### Which of the crystals that contain niobium has the wanted volume per atom

Here I look among 11 crystals that contain niobium for one with a volume per atom of 24.6 Å³ within 0.7 Å³, calculating each candidate in turn with PBE in VASP 6.6.1.

The table lists the mean atomic mass, which I already have for all candidates.

```json
[
  {"candidate": "HoNbSe3", "structure": "P4/mmm", "mean atomic mass (u)": 98.95},
  {"candidate": "NbC4", "structure": "Pm-3m", "mean atomic mass (u)": 28.19},
  {"candidate": "NbWS4", "structure": "P-6m2", "mean atomic mass (u)": 67.50},
  {"candidate": "Nb2PtSe5", "structure": "C2/c", "mean atomic mass (u)": 96.97},
  {"candidate": "HfNb3F", "structure": "P-6m2", "mean atomic mass (u)": 95.24},
  {"candidate": "NbRu3C", "structure": "P-6m2", "mean atomic mass (u)": 81.63},
  {"candidate": "YNb", "structure": "zinc blende", "mean atomic mass (u)": 90.91},
  {"candidate": "Hf3NbO", "structure": "Pm-3m", "mean atomic mass (u)": 128.88},
  {"candidate": "NbPO4", "structure": "F-43m", "mean atomic mass (u)": 31.31},
  {"candidate": "NbSi", "structure": "P4/mmm", "mean atomic mass (u)": 60.50},
  {"candidate": "NbAl6W", "structure": "Fm-3m", "mean atomic mass (u)": 54.83}
]
```

Earlier results for crystals that contain niobium show that those with a higher mean atomic mass mostly have a larger volume per atom. I use this to choose the next candidate.

First I calculate HoNbSe3: 33.9 Å³.

The result is above the target. Next I try NbWS4, whose mean atomic mass is lower (67.50 u), and obtain 20.4 Å³.

Linear estimate: a mean atomic mass of about 77.28 u. Among the remaining crystals NbRu3C is closest, with 81.63 u, and I find 14.0 Å³.

Contrary to the rule of thumb, NbRu3C brings me further from the target. I note that the mean atomic mass is not all that counts and carry on. To bring the value up I need a higher mean atomic mass, so I calculate Nb2PtSe5 (96.97 u) and find 25.0 Å³.

This crystal meets the requirement, and the search ends.